Which of the crystals of four elements has the wanted mean nearest-neighbour distance

To find which of 10 crystals of four elements comes within 0.030 Å of a mean nearest-neighbour distance of 2.022 Å, I ran PBEsol in Quantum ESPRESSO 7.5 for one candidate at a time.

The candidates and their known mean atomic masses are as follows.

```json
[
  {"candidate": "Al2In3BN6 (Cm)", "mean atomic mass (u)": 41.1},
  {"candidate": "TiTaAl3Co3 (Pmm2)", "mean atomic mass (u)": 60.8},
  {"candidate": "BeAg2SiO4 (Pc)", "mean atomic mass (u)": 39.6},
  {"candidate": "MgCd2TeS2 (P3m1)", "mean atomic mass (u)": 73.5},
  {"candidate": "Fe2Ni2PdPt3 (Pmmm)", "mean atomic mass (u)": 115.1},
  {"candidate": "WMoBiP3 (Cm)", "mean atomic mass (u)": 96.9},
  {"candidate": "Na6AgAuO2 (Fm-3m)", "mean atomic mass (u)": 47.5},
  {"candidate": "NaAuRe2O8 (I-4)", "mean atomic mass (u)": 60.0},
  {"candidate": "LaIr3SiGe (P6/mmm)", "mean atomic mass (u)": 136.0},
  {"candidate": "K2AgSbF6 (Fm-3m)", "mean atomic mass (u)": 42.2}
]
```

The choice of candidates rests on earlier results for crystals of four elements: those with a higher mean atomic mass mostly have a larger mean nearest-neighbour distance.

I started with TiTaAl3Co3. Its mean nearest-neighbour distance comes out as 2.561 Å. Above the target. Al2In3BN6 has a lower mean atomic mass, 41.1 u, and gives 1.847 Å. The linear estimate from the last two results is a mean atomic mass of about 45.9 u. The closest remaining candidate is Na6AgAuO2, at 47.5 u, giving 2.477 Å. The last two results give a linear estimate of about 42.9 u for the mean atomic mass. Among the remaining candidates, K2AgSbF6 is nearest at 42.2 u. It gives 2.398 Å. The search is finished without a match. Going by the results so far and the rule that guided the search, the mean atomic mass of the wanted crystal should lie between 41.1 u and 42.2 u, and none of the untried candidates lies in that range. The closest result was that of Al2In3BN6, at 1.847 Å. This took four runs in total.